For AlCoCu (Pm), which pressure gives a lattice parameter a of 4.669 Å, within 0.003 Å? Each run is a SevenNet-l3i5 calculation in SevenNet 0.13.0. The set of possible settings is fixed. It consists of 0, 2.5, 5 and 7.5 GPa.

A first calculation at 0 GPa yields 4.714 Å. Because pressure usually shortens the lattice parameters and the current value is too high, the next setting to try is 5 GPa. This yields 4.669 Å. The tolerance is met. The search stops here.